Finding the biaxial strain in its plane that gives HfTiSe4 (single layer) the wanted mean nearest-neighbour distance

The question was which biaxial strain in its plane brings the mean nearest-neighbour distance of HfTiSe4 (single layer) to 2.605 Å, give or take 0.001 Å. I answered it with PBE runs in GPAW 26.7.0. We can only run it at 0, +0.75, +1.5 and +2.25 %.

First I tried +1.5 %. The result was 2.616 Å. We are too high at this point. It is known that stretching a crystal usually moves its atoms apart. That points to +0.75 %, which gives 2.610 Å.

Drawing a straight line through the last two points gives about +0.13 %. The closest I could run was 0 %, which gave 2.605 Å. This lies within the tolerance of the target. The search took three runs.